## Pressure required for a target band gap in HfTiO4 (I-4m2)

The question is which pressure brings the band gap of HfTiO4 (I-4m2) to 2.246 eV, with a tolerance of 0.006 eV. It is answered with LDA calculations in FLEUR. No runs can be made at settings other than 0, 5, 10 and 20 GPa.

The initial run is at 0 GPa. It gives 2.257 eV. The first run used the setting at one end of the range. Its value was too high. Only settings on one side are left, so 5 GPa is next. It gives 2.243 eV.

The value falls inside the tolerance, which ends the search. Interpolated between the runs, the setting for exactly 2.246 eV is about 3.93 GPa.